## Required share of O replaced by Cl for a given lattice parameter a of CaMo2PbO8 (I-4)

For CaMo2PbO8 (I-4) I looked for the share of O replaced by Cl that gives a lattice parameter a of 5.471 Å, accepting a deviation of up to 0.009 Å. The calculations were done with CHGNet 0.3.0 in the chgnet package. The settings open to me are 0, 3.12, 6.25 and 12.5 %. Nothing in between can be run.

The first run, at 12.5 %, gives 5.620 Å. The first run was at the end of the setting range, and its value was too high. With only one direction left, I moved to 6.25 %, which gave 5.540 Å. A straight line through the last two runs reaches the target at about 0.9 %. The nearest available setting is 0 %, which gives 5.436 Å. The straight line through the last two results meets the target at about 2.1 %. At 3.12 %, the closest setting, the result is 5.477 Å. This value is acceptable, and I stopped the search.